**Dependence of the lattice parameter c of MoSeO4 (Cmmm) on pressure**

Calculations with PBEsol, performed in VASP 6.6.1, are used to determine the pressure at which MoSeO4 (Cmmm) attains a lattice parameter c of 4.567 Å, within 0.004 Å. No settings other than 0, 2.5, 5 and 7.5 GPa are accessible to calculation.

At 7.5 GPa, the first run yields 4.544 Å.

At this stage the result was too low. It is known that pressure usually shortens the lattice parameters. Accordingly, the search moved to 5 GPa, where the calculated value was 4.567 Å. This satisfies the tolerance. In total the search comprised two runs.